This section follows a search for the strain along [001] under uniaxial stress that gives Zr2HfTiO8 (Pm) a transverse strain of -1.36 %, within 0.08 %, the transverse strain being calculated with PET-MAD-S 1.6 in UPET. Runs are possible at no settings other than -1, -0.5, +0.5 and +1 %, so the question can be answered only to within the spacing of this set.

The first run, at +0.5 %, gives -0.23 %.
It is known that a crystal that is stretched in one direction usually shrinks across it. With the current value too high, this fixes the side on which the search must continue, and the run with +1 % returned -1.34 %.
The value is within the tolerance, so the search stops at this point.